For Ti (hcp), the aim is to locate the biaxial strain in the (0001) plane at which the mean nearest-neighbour distance equals 2.8244 Å within 0.0005 Å. The runs below were done with PBEsol in VASP. For this question the available runs cover 0, +0.8, +1.6 and +2.4 % only.

At 0 %, the starting point, the calculation yields 2.8346 Å. Too high at the extreme setting, so the next run moves inward. At +0.8 % the result is 2.8308 Å. A linear estimate from the last two results puts the target near +2.15 %, so the next run is at +2.4 %, the closest setting available, and gives 2.8247 Å. The result lies within the allowed deviation from the target, so the search ends after three runs.